The volume per atom of Al7GaN8 (Cm) should come to 10.22 Å³, within 0.02 Å³. The question is which pressure achieves this, and PBEsol calculations in VASP settle it. Runs were possible at a fixed set of values, namely 0, 2.5, 5 and 7.5 GPa.

The first run, at 0 GPa, gives 10.57 Å³.

The result is too high. Basic physics says that pressure lowers the volume per atom. This makes 2.5 GPa the sensible next setting. It returns 10.45 Å³.

A straight line through the last two runs reaches the target at about 7.3 GPa. The nearest available setting is 7.5 GPa, which gives 10.21 Å³.

The value falls within the tolerance. With three runs, the search is complete.